## LiMoSO (R3m): adjusting pressure to obtain a required density

The aim is to find the pressure at which LiMoSO (R3m) attains a density of 5.57 g/cm³ (tolerance 0.03 g/cm³). Calculations with PBEsol in VASP are used to answer this. Results can be obtained at 0, 5, 10 and 15 GPa. Intermediate or additional settings are not available.

The search begins at 0 GPa, which gives 5.33 g/cm³. At this stage the result is too low. It is known that pressure raises the density. The search therefore moves to 10 GPa, where the value is 5.78 g/cm³. On a linear estimate from the last two runs, about 5.3 GPa is required. The run at 5 GPa, closest to this, gives 5.58 g/cm³. This meets the target within the tolerance. The search concludes after three runs.